### How the share of In replaced by Ga sets the volume per atom of InSb (zinc blende)

Using SIESTA with WC, we search for the share of In replaced by Ga at which the volume per atom of InSb (zinc blende) comes to 33.80 Å³ within 0.30 Å³. Runs can be carried out at 0, 25, 50, 75 and 100 % but not in between or beyond these settings.

At 50 %, the starting point, the result is 32.13 Å³.

This is too low, and a single run does not show which way to go, so a second run follows at 0 %. It gives 35.22 Å³.

From a linear estimate based on the last two runs, the target lies at about 23 %. Running at 25 %, the nearest available setting, yields 33.65 Å³.

With the result inside the tolerance around the target of 33.80 Å³, the search is complete.

The following table brings together each of the runs described above, kept in their original order.

| share replaced (%) | volume per atom (Å³) |
|---|---|
| 50 | 32.13 |
| 0 | 35.22 |
| 25 | 33.65 |